Screening crystals of space group Pmmm that contain platinum for a wanted Debye temperature

The question here is which of 13 crystals of space group Pmmm that contain platinum has a Debye temperature of 390 K, within 3 K. We calculate the Debye temperature for one candidate at a time with MACE-MPA-0 in MACE. From previous calculations, we already know the mean nearest-neighbour distance of every candidate. They are listed below.

| candidate | mean nearest-neighbour distance (Å) |
|---|---|
| FeNiPdPt | 2.66 |
| TiNbAl2Co2Pt2 | 2.62 |
| MnFeNi5Pt | 2.51 |
| Mn2Ni4PdPt | 2.62 |
| Fe2CoPt | 2.56 |
| FeNiPt2 | 2.66 |
| CoNi2Pt | 2.51 |
| Co2PdPt | 2.66 |
| MnNiPdPt | 2.68 |
| FePdPt2 | 2.76 |
| MnFeNiPt | 2.63 |
| NiPtRu2 | 2.56 |
| Fe3Ni5Pt3Ir | 2.56 |

To choose among the candidates, we lean on earlier results for crystals of space group Pmmm that contain platinum. In those, a larger mean nearest-neighbour distance mostly came with a lower Debye temperature.

We start with Co2PdPt, which gives 386 K.

The result is below the target, so we move to a smaller mean nearest-neighbour distance and try MnFeNiPt, at 2.63 Å. It gives 392 K.

The result falls inside the tolerance, so this crystal is the one we were after.